## Finding a crystal with a given density among crystals of space group R-3m

Which of 10 crystals of space group R-3m has a density of 5.4 g/cm³, within 0.2 g/cm³? To find out, we calculate the density with r2SCAN in VASP for one candidate after another.

For all candidates the mean atomic mass is already known. It is listed here.

```
candidate   mean atomic mass (u)
InCuO2                        53
Ge2SeS                        64
AgAuO2                        84
Ni3Pb2S2                      94
ZrSiO4                        31
NbV2B6                        29
Hf3Ge3N8                      62
NaSbN2                        43
TiMo3                         84
Sc3Zn2AlO8                    30
```

In earlier results for crystals of space group R-3m, the density was mostly higher when the mean atomic mass was higher. The next candidate is chosen with this in mind.

First we calculate AgAuO2, which gives 9.2 g/cm³. The value is too high, which points to a lower mean atomic mass. The next choice, ZrSiO4 at 31 u, yields 5.4 g/cm³. So this is the crystal that was looked for, and no further candidates need to be checked.